We search 10 crystals of three elements for a minimum optical phonon frequency of 28.24 cm⁻¹, allowing 3.00 cm⁻¹. The minimum optical phonon frequency of each candidate is computed separately with rev-vdW-DF2 in CP2K 2026.2.

The table lists the bulk modulus for each candidate, taken from earlier calculations.

| candidate | bulk modulus (GPa) |
|---|---|
| RuSbAs (Pmn2_1) | 127 |
| Al3AsP2 (I-4m2) | 78 |
| Cd2SeS (P-4m2) | 51 |
| In2BP3 (I-4m2) | 78 |
| B3AsP2 (Imm2) | 150 |
| BaAl2Te4 (I422) | 26 |
| Ti2Se3S (P3m1) | 41 |
| SrTaO3 (cubic perovskite) | 192 |
| Bi2TeS2 (R-3m) | 38 |
| Cd2Bi2Se5 (P-3m1) | 43 |

Among crystals of three elements, a higher bulk modulus has mostly gone with a higher minimum optical phonon frequency in earlier results, and the search uses this as a guide.

Starting with Bi2TeS2, we obtain 46.46 cm⁻¹. The result exceeds the target. We move to a lower bulk modulus and take BaAl2Te4 (26 GPa), which yields 28.57 cm⁻¹. The result is close enough to 28.24 cm⁻¹, and this crystal completes the search.